Setting the electronic permittivity of BeTe (zinc blende) by adjusting the share of Te replaced by Se

Problem: at which share of Te replaced by Se does the electronic permittivity of BeTe (zinc blende) reach 7.530, within 0.070? I answer this with PBE+D3(BJ) calculations in Quantum ESPRESSO. I did not relax the structures again, as this had been done beforehand with PBEsol. The settings available to me are 0, 25, 50, 75 and 100 %, and nothing in between.

A first run at 50 % yields 6.878.

The result falls short of the target. I do not yet know the direction, so I try 75 % next, giving 6.471.

The straight line through the last two runs crosses the target at about 10 %. I therefore calculate at 0 %, the nearest setting, which yields 7.540.

That is close enough to the target of 7.530, and I stop.